## Determination of the strain along [100] under uniaxial stress at which MgPbS2 (Pmmn) attains a given transverse strain

For MgPbS2 (Pmmn), the transverse strain depends on the strain along [100] under uniaxial stress. The aim is to find the setting that gives 0.3 % within a tolerance of 0.1 %, and PBEsol calculations in VASP 6.6.1 are used for this. Only a limited set of settings is available for the calculations, namely -2, -1, +1 and +2 %.

A first run is made at +2 %, and a value of -0.6 % is obtained.

It is known that a crystal that is stretched in one direction usually shrinks across it. With the current value too low, the setting is therefore moved to -1 %, and 0.3 % is obtained.

Since this lies within the tolerance, no further run is needed.